### Adjusting biaxial strain in the (001) plane to reach a target volume per atom in Mg2ZnCdSeS3 (Cm)

At which biaxial strain in the (001) plane does the volume per atom of Mg2ZnCdSeS3 (Cm) reach 22.584 Å³, within 0.030 Å³? We answer this with calculations using PBEsol in GPAW 26.7.0. The available settings are -2.4, -1.2, 0, +1.2 and +2.4 %. Values between them cannot be run.

The first run, at 0 %, gives 22.962 Å³. At this point the result is too high. It is known that stretching a crystal usually gives it more volume. Applying this, the next setting is -1.2 %, and the run gives 22.787 Å³.

A straight line through the last two runs reaches the target at about -2.6 %. The nearest available setting is -2.4 %, and it gives 22.591 Å³. No further runs are needed, because this value is within the tolerance. In total, the search took three runs.